To establish the biaxial strain in the (0001) plane at which the minimum direct gap of AlInS3 (R3c) equaled 2.778 eV to within 0.010 eV, a series of mBJ calculations was run in VASP. Structural relaxation had been performed beforehand with PBEsol. Only the settings -1, 0, +1 and +2 % were available for the calculations.

A first calculation was performed at 0 % and yielded 2.868 eV. As the value lay above the target and its dependence on the setting was not yet known, a second point at +2 % was calculated. It gave 2.671 eV. A linear estimate from the last two runs placed the target near +0.9 %. The run at +1 %, the closest available setting, yielded 2.778 eV. The result was accordingly accepted as matching the target of 2.778 eV, and the search was stopped.

The following table records every run described above, in chronological order.

\begin{tabular}{lr}
\hline
strain (\%) & minimum direct gap (eV) \\
\hline
0 & 2.868 \\
2 & 2.671 \\
1 & 2.778 \\
\hline
\end{tabular}